### Finding the strain along [010] under uniaxial stress that gives TaNb2Al7Co2 (Cm) the transverse strain we want

We now use VASP and r2SCAN to find out at what strain along [010] under uniaxial stress the transverse strain of TaNb2Al7Co2 (Cm) comes to -0.29 %, allowing a tolerance of 0.03 %. You cannot pick any setting you like, though. A run can be carried out at -1.5, -0.75, +0.75 and +1.5 % only.

A first run at -1.5 % returns 0.28 %. At the moment the value is too high. It helps to recall that a crystal that is stretched in one direction usually shrinks across it. Following this, we choose +0.75 %, and the result is -0.13 %.

The last two runs define a straight line, which crosses the target near +1.63 %. The closest setting on offer is +1.5 %. It gives -0.27 %. That falls within the tolerance, and the search is complete.